**Finding the share of Y replaced by Sc that gives Y3AlGaN5 (Cm) the wanted band gap**

At which share of Y replaced by Sc does the band gap of Y3AlGaN5 (Cm) reach 0.748 eV, within 0.008 eV? I ran PBEsol calculations in Quantum ESPRESSO to find out. The settings we could run are 0, 33.3, 66.7 and 100 %. Nothing in between was computed.

At 33.3 % the result is 0.850 eV. That's too high, and one run doesn't show which way to go, so the next is at 0 %. It gives 0.902 eV. The last two runs, joined by a straight line, hit the target at roughly 99 %. 100 % is the nearest setting I can use, and it gives 0.750 eV. This one is inside the tolerance, and the search ends with three runs.